This entry searches for the pressure at which SnSbF (P-6m2) has a density of 7.7 g/cm³, within 0.1 g/cm³. All runs use PBE+D3(BJ) in Quantum ESPRESSO. Runs are available only at 0, 2, 4 and 8 GPa.

Run 1 at 0 GPa gives 7.0 g/cm³. Current value: too low. It is known that pressure raises the density. That points to 4 GPa, which gives 7.4 g/cm³. The last two runs, joined by a straight line, point to about 7.0 GPa. The closest available setting is 8 GPa, which gives 7.7 g/cm³. The run at 8 GPa gives 7.7 g/cm³, which meets the target. Total: three runs.